This section looks for one among 11 films that contain tungsten with a surface energy of 0.7 J/m², within 0.1 J/m². Candidates are calculated one at a time with PBEsol in the unnamed plane-wave code. The following table collects known values. It lists the mean nearest-neighbour distance of each candidate, as found in earlier calculations.

```
candidate        crystal structure    film  mean nearest-neighbour distance (Å)
TiWO5(100)                  Pmn2_1   5.7 Å                                1.781
RuWO4(010)                    Cmmm  10.2 Å                                1.938
W2MoSi5Ge(010)                  Cm   6.8 Å                                2.542
AlWO4(010)                  P2_1/c   6.8 Å                                1.847
Ta2RuW(110)                 P4/mmm   4.5 Å                                2.576
CrW2MoN4(010)                   Cm   7.1 Å                                2.036
WB3(10-10)                    R-3m   4.5 Å                                1.794
TaWMo(100)                    Fmm2   4.8 Å                                2.526
WSiC2(11-20)                P6_3mc   7.7 Å                                1.889
V3Al2WC2(11-20)               P3m1   7.3 Å                                2.135
WN(11-20)                  WC type   7.1 Å                                2.120
```

Among films that contain tungsten, the mean nearest-neighbour distance and the surface energy mostly rise together. So a larger mean nearest-neighbour distance points to a higher surface energy. This guides the next choice.

The first calculation is for V3Al2WC2(11-20). Its surface energy is 3.1 J/m².

This lies above the target. A crystal with a smaller mean nearest-neighbour distance is tried next: WB3(10-10), at 1.794 Å. The result is 3.8 J/m².

The value for WB3(10-10) does not follow the rule of thumb. It moved away from the target. Other factors besides the mean nearest-neighbour distance matter. The search continues. Because the result is too high, we choose TiWO5(100) next, whose mean nearest-neighbour distance of 1.781 Å is smaller. Its value is 0.7 J/m².

This crystal is the one sought. The search took three runs.